To find a crystal among 11 crystals of the WC type with a mean nearest-neighbour distance of 2.70 Å (within 0.02 Å), I calculated candidates one at a time using AM05 in VASP. Already known for every crystal is the mean atomic mass, given in the table below.

| candidate | mean atomic mass (u) |
|---|---|
| NbC | 52.46 |
| MoN | 54.98 |
| MoP | 63.46 |
| SiC | 20.05 |
| NiPd | 82.56 |
| PtRu | 148.07 |
| CoPd | 82.68 |
| CrN | 33.00 |
| NbN | 53.46 |
| AlCu | 45.26 |
| GaN | 41.87 |

Among crystals of the WC type, a higher mean atomic mass mostly goes with a larger mean nearest-neighbour distance, at least in earlier results. That is a useful guide here. I began with SiC and got a mean nearest-neighbour distance of 2.08 Å. Too low. Moving to a higher mean atomic mass, the next candidate is CoPd at 82.68 u, giving 2.59 Å. With the last result too low, PtRu follows (mean atomic mass 148.07 u, which is higher), and it gives 2.69 Å. This crystal matches 2.70 Å within tolerance, which ends the search.